Which of 10 crystals of four elements has a minimum direct gap of 0.9 eV, within 0.1 eV? This is answered by calculating the minimum direct gap of one candidate at a time, with AM05 in VASP 6.6.1. The table below lists the formation energy of each candidate, taken from earlier calculations.

| candidate | structure | formation energy (eV/atom) |
|---|---|---|
| Na2LiCuTe2 | P-6m2 | −0.6614 |
| AlGaAg2S4 | I-4 | −0.5772 |
| SrPbPBr | Pmm2 | −0.7580 |
| Zn6TeSeS4 | P3m1 | −0.6393 |
| MgCd2Se2S | Imm2 | −0.8018 |
| Ga3CuP2Te2 | P-4m2 | −0.2909 |
| K2VAgSe4 | Fddd | −0.8229 |
| LiGaSeS | I2_12_12_1 | −0.9343 |
| Mg2Ag2CS | P4mm | 0.1810 |
| Al2GaInN4 | Cm | −0.7431 |

Within crystals of four elements, previous results show an opposite trend between the two properties: as the formation energy increases, the minimum direct gap mostly decreases. The next candidate is chosen with this in mind.

For the first candidate, Al2GaInN4, the calculation gives 1.8 eV. To bring the result down, the search picks a crystal with a higher formation energy: Ga3CuP2Te2 (−0.2909 eV/atom). It gives 0.3 eV. Drawing a straight line through the last two points gives a formation energy of roughly −0.4718 eV/atom for the target, and the nearest remaining candidate, AlGaAg2S4 (−0.5772 eV/atom), yields 1.5 eV. The closest result in this search was 1.5 eV, for AlGaAg2S4. According to the results and the rule used to choose candidates, the wanted crystal would need a formation energy between −0.5772 eV/atom and −0.2909 eV/atom. Among the candidates not yet tried, none lies in that range, so the search closes without a match.